Setting share of Hf replaced by V so that Hf3NbO8 (C222) has the wanted lattice parameter c

Question: at which share of Hf replaced by V does the lattice parameter c of Hf3NbO8 (C222) reach 5.531 Å, within 0.010 Å? Answered with PBEsol calculations in VASP. Only the settings 0, 33.3, 66.7 and 100 % are open for runs.

At 66.7 % the calculation gives 5.439 Å. Below target. To find the direction, a second run at 0 %: 5.622 Å. On a straight line through the last two runs, the target falls at about 33 %. The run at 33.3 %, closest to that, gives 5.537 Å. That is near enough to 5.531 Å, so the search ends after three runs.